### Lattice parameter a of AlN (wurtzite) as a function of share of Al replaced by Ga

Which share of Al replaced by Ga gives AlN (wurtzite) a lattice parameter a of 3.1929 Å within 0.0040 Å? Calculations with MACE-MPA-0 in MACE answer this. Calculations are available only at 0, 33.3, 66.7, 83.3 and 100 %.

At 66.7 %, the first calculation yields 3.1801 Å.

This is too low, and one run does not show which way to go. A second run at 83.3 % gives 3.1923 Å. The tolerance is met, and the search concludes.